Finding the share of N replaced by As that gives GaN (wurtzite) a chosen density

The question is which share of N replaced by As brings the density of GaN (wurtzite) to 5.929 g/cm³, within 0.040 g/cm³. Calculations with SOGGA in VASP 6.6.1 answer it. Runs are possible only at 0, 33.3, 50, 83.3 and 100 %.

The first run, at 0 %, gives 6.168 g/cm³. The first setting lay at the edge of the range. The resulting value was too high. The search could only continue in one direction. It continued with 33.3 %. The value there is 6.090 g/cm³.

The last step went the right way, but not far enough. The next run goes further, to 83.3 %. It gives 5.559 g/cm³. The linear estimate from the last two runs is about 48 %. The closest setting on offer is 50 %. The result is 5.934 g/cm³. This matches the target within the tolerance. The search ends here.